Here the task is to find, among 13 crystals of space group Pmm2, a crystal whose longitudinal speed of sound is 4.398 km/s, with a tolerance of 0.100 km/s. Each candidate is calculated separately with PET-OMat-S, running UPET. The table below lists the mean nearest-neighbour distance of every candidate, taken from earlier calculations.

<table>
<tr><th>candidate</th><th>mean nearest-neighbour distance (Å)</th></tr>
<tr><td>Ni3Pd2PtRu2</td><td>2.615</td></tr>
<tr><td>MgMnTeSe</td><td>2.624</td></tr>
<tr><td>AlGaIn2P4</td><td>2.444</td></tr>
<tr><td>Ti4Al2BiSb</td><td>2.830</td></tr>
<tr><td>Ga4SbAs2N</td><td>2.265</td></tr>
<tr><td>ZrHfNb2N4</td><td>2.246</td></tr>
<tr><td>AlGa2InSb4</td><td>2.717</td></tr>
<tr><td>MnCo2Ni</td><td>2.457</td></tr>
<tr><td>TiNi3Ru3W</td><td>2.614</td></tr>
<tr><td>NbW3C2N2</td><td>2.190</td></tr>
<tr><td>AlIn5P6</td><td>2.509</td></tr>
<tr><td>Ni3Cu3Sb2</td><td>2.610</td></tr>
<tr><td>NiPdGe2</td><td>2.487</td></tr>
</table>

For crystals of space group Pmm2, I know from earlier results that the longitudinal speed of sound mostly falls as the mean nearest-neighbour distance rises. Where I need a lower longitudinal speed of sound, I pick a candidate whose mean nearest-neighbour distance is larger. Starting with ZrHfNb2N4, I get 7.118 km/s. Too high, then. I move to AlGa2InSb4, whose mean nearest-neighbour distance is larger at 2.717 Å, and get 3.824 km/s. From a linear estimate based on the last two results, the target should lie near a mean nearest-neighbour distance of 2.635 Å. The closest remaining candidate is MgMnTeSe (2.624 Å). It gives 3.783 km/s. With MgMnTeSe the value went the wrong way, contrary to the rule of thumb. Clearly the mean nearest-neighbour distance does not decide everything, and the search continues. Since the value lies below the target, I choose a crystal with a smaller mean nearest-neighbour distance. This is AlIn5P6 (2.509 Å), which gives 4.986 km/s. A straight line through the last two results puts the target at a mean nearest-neighbour distance of about 2.565 Å. Of the crystals left, Ni3Cu3Sb2 comes nearest, at 2.610 Å, and it gives 4.440 km/s. That is within the tolerance, so this is the crystal I was looking for.